Among 14 crystals of space group R3m, which one has a band gap of 0.47 eV to within 0.10 eV? I find out by calculating candidates one by one with r2SCAN, in GPAW. Before these calculations I relaxed the crystal structures with a different method, PBE. Known beforehand is the mean atomic mass of each candidate. It is listed here.

| candidate | mean atomic mass (u) |
|---|---|
| Na3LiBrCl3 | 33 |
| Si3Sn | 51 |
| CdSiN2 | 42 |
| CsGeCl3 | 62 |
| MgZnO2 | 30 |
| Ga2BiP | 95 |
| CdSnTeSe | 109 |
| GaInSbP | 84 |
| AlGa3P4 | 45 |
| LiCuHBr | 38 |
| ZnCdSe2 | 84 |
| ZnSnN2 | 53 |
| Ni3PtPb4 | 150 |
| GaAlSb2 | 85 |

I choose candidates with the help of earlier results for crystals of space group R3m: in these, the mean atomic mass and the band gap mostly move in opposite directions, so a higher mean atomic mass points to a smaller band gap.

1. Beginning with Na3LiBrCl3, I get 5.11 eV.
2. That is too high, so I turn to a crystal with a higher mean atomic mass: Ni3PtPb4, whose mean atomic mass is 150 u. It gives 0.00 eV.
3. The value falls short of the target. Next comes CdSnTeSe, with a lower mean atomic mass of 109 u, and it gives 0.00 eV.
4. The result stays under the target, so the next candidate should have a lower mean atomic mass. For GaAlSb2, with 85 u, I get 0.53 eV.

This crystal fits 0.47 eV, and it ends the search after four runs.